This search looked for the pressure that gave ZnGeN2 (R3m) a mean nearest-neighbour distance of 1.8763 Å, within 0.0020 Å. The mean nearest-neighbour distance was calculated with PET-OMat-S, using UPET 0.3.1. Runs were possible only at the settings 0, 2.5, 5, 7.5 and 10 GPa, so the calculations were limited to these values.

At 7.5 GPa, the first calculation gave 1.8689 Å.

At this point the value was too low. From physics, pressure usually brings the atoms closer together. Following this, 5 GPa was run next and gave 1.8763 Å.

This was within the tolerance of the target, so the search ended.